We now ask which of 8 crystals that contain phosphorus has a band gap of 1.3 eV, within 0.1 eV. The band gap is calculated with M06-SX in VASP 6.6.1, one candidate at a time. The crystal structures used here had been relaxed beforehand with HSE06.

Below, the candidates are listed with their mean atomic mass, which we know beforehand.

```
candidate             mean atomic mass (u)
Zn2GaPN4 (I-4)                        35.9
Zn2SiSnP4 (I-4)                       50.2
CdGeP2 (I-42d)                        61.7
Zn4Si3SnP8 (C2)                       44.5
Zn4SiSn3P8 (C2)                       55.8
ZnSnP2 (I-42d)                        61.5
ZnSiP2 (I-42d)                        38.9
ZnSnAsP (I2_12_12_1)                  72.5
```

The choice is guided by what earlier results show for crystals that contain phosphorus. Within this group, a higher mean atomic mass mostly comes with a smaller band gap.

We start the search with Zn2GaPN4 and obtain 4.3 eV. The result is above the target. We therefore choose a candidate with a higher mean atomic mass, namely ZnSnAsP at 72.5 u, and obtain 1.3 eV. The result lies within the tolerance, which makes this the crystal sought. No further candidates need to be checked.